**What biaxial strain in the (0001) plane gives PtO2 (CdI2 type) the mean nearest-neighbour distance we want?**

The aim is to find the biaxial strain in the (0001) plane that gives PtO2 (CdI2 type) a mean nearest-neighbour distance of 2.0624 Å, within 0.0010 Å. This is worked out with a series of calculations using PBE+D3(BJ) in VASP. Runs are possible at 0, +1.2, +2.4 and +3.6 %, and at no other settings.

We start at +3.6 % and get 2.0731 Å. Physics gives a clear hint here, since stretching a crystal usually moves its atoms apart. As the value so far is too high, the next step is +1.2 %, which yields 2.0534 Å. Drawing a straight line through the last two results puts the target near +2.3 %. We take +2.4 %, the closest setting on offer, and get 2.0629 Å. That is close enough, and the search ends.

For reference, here are all the runs, in the order they were carried out.

```
strain (%),mean nearest-neighbour distance (Å)
3.6,2.0731
1.2,2.0534
2.4,2.0629
```